Here is our question. At which biaxial strain in the (0001) plane does the density of Ga2InSbAs2 (P3m1) reach 5.485 g/cm³, within 0.020 g/cm³? We answer it with PBEsol calculations in GPAW. Keep in mind that only a few settings are available. They are 0, +1.5, +3 and +4.5 %.

Our starting point is +1.5 %. There the calculation gives 5.363 g/cm³. The current value is too low. Here the physics helps, since stretching a crystal usually lowers its density. The next setting is therefore 0 %. It gives 5.478 g/cm³. This result is within the tolerance. No more runs are needed.